Search over strain along [001] under uniaxial stress for a target minimum direct gap in NbFeSb (half-Heusler)

Sought here is the strain along [001] under uniaxial stress that gives NbFeSb (half-Heusler) a minimum direct gap of 1.07 eV within 0.01 eV. The values come from PBEsol in ABINIT. Runs are possible only at 0, +1.5, +3 and +4.5 %.

A first calculation at 0 % returns 1.20 eV. Starting from an extreme setting gave a value that was too high. That leaves settings on one side only, and +1.5 % comes next, with a result of 1.14 eV.

From the last two results, a straight line suggests roughly +3.2 %. The nearest choice is +3 %, which gives 1.09 eV. Still short of the target, so the search continues to +4.5 %: 1.03 eV. Outcome: no setting qualifies. The target, 1.07 eV, sits between the results for the adjacent settings +3 % and +4.5 %, and both miss the tolerance. Best is +3 %, at 1.09 eV. A linear estimate places the target near +3.5 %.